The task is to find the biaxial strain in the (010) plane at which Fe2Co2NiPt (Amm2) has a mean nearest-neighbour distance of 2.520 Å, within 0.001 Å. Calculations with PBEsol, run in VASP 6.6.1, provide the answer. The available runs cover -1.2, 0, +1.2 and +2.4 % and nothing in between.

The first run, at 0 %, gives 2.498 Å. The value so far is too low. Since stretching a crystal usually moves its atoms apart, the next setting to try is +2.4 %, which gives 2.523 Å. Since the target falls between the values at 0 % and +2.4 %, we try +1.2 %, which sits between them, and get 2.520 Å. This lies close enough to the target to end the search.